Calculations with r2SCAN (unnamed code) were run on one candidate after the other to find which of 11 crystals of space group P-62m has a density of 3.7 g/cm³, with a tolerance of 0.4 g/cm³.

Already available for all candidates is the mean atomic mass, as listed here.

| candidate | mean atomic mass (u) |
|---|---|
| TaNb2N3 | 68.13 |
| LaInRh | 118.88 |
| Ca6SeS5 | 39.98 |
| HfOsSi | 132.27 |
| Sr2H3NO6 | 24.02 |
| Na5AgTe3 | 67.29 |
| ScTa5 | 158.28 |
| Ti3Ni3SiGe2 | 54.78 |
| TiCoSi | 44.96 |
| TiVGe | 57.15 |
| Al2Ni | 37.55 |

Earlier results for crystals of space group P-62m show that those with a higher mean atomic mass mostly have a higher density. This trend guided the choice of candidates.

For TaNb2N3, the first candidate, the result is 10.4 g/cm³.

The value lies above the target. The search therefore moves to Sr2H3NO6, whose mean atomic mass of 24.02 u is lower, and obtains 3.6 g/cm³.

Because this result lies within the tolerance, this crystal is the one sought, identified after two runs.